Finding the biaxial strain in the (001) plane that sets the volume per atom of CaMnFeP2 (I-4m2)

Which biaxial strain in the (001) plane gives CaMnFeP2 (I-4m2) a volume per atom of 14.397 Å³, within 0.030 Å³? Runs with PET-OMat-S in UPET 0.3.1 are used to find it. Runs are available only at -2, -1, 0, +1 and +2 %.

The first run, at 0 %, gives 14.715 Å³. So far the result is too high. Because stretching a crystal usually gives it more volume, the search moved to -1 %. That run gave 14.528 Å³. A straight line through the last two results meets the target near -1.7 %. The run at -2 % gives 14.403 Å³. No further runs are needed. The tolerance is met.